Runs with LAK in VASP 6.6.1 are used to find the pressure at which the minimum direct gap of Ta3VO10 (Pm) equals 2.12 eV within 0.01 eV. A relaxation with LDA preceded these calculations and fixed the structures. Calculations are available only at the following settings: 0, 3, 6 and 12 GPa.

A first calculation at 0 GPa yields 2.02 eV.

Starting at an extreme setting gave a value below the target. The remaining candidates therefore all lie on one side, and 6 GPa is tried next. The result is 2.19 eV.

From the last two runs, a linear estimate gives about 3.5 GPa. The closest available setting, 3 GPa, yields 2.12 eV.

The search is complete, since the result now meets the target of 2.12 eV within the tolerance. It used three runs.